## Search over biaxial strain in the (0001) plane for a target volume per atom in Ru (hcp)

Task: find the biaxial strain in the (0001) plane at which the volume per atom of Ru (hcp) reaches 13.519 Å³, within 0.030 Å³. Calculations use revPBE in SIESTA 5.4.2. Calculations are restricted to the settings -3, -2, -1 and 0 %.

Starting at 0 %, the result is 13.925 Å³. The result so far is too high, and stretching a crystal usually gives it more volume. On that basis the search continues with -1 %, which returns 13.717 Å³.

Fitting a straight line to the last two results puts the target near -2.0 %. A run at -2 %, the nearest available setting, yields 13.507 Å³. The search ends here, since the result is close enough to the target. Total: three runs.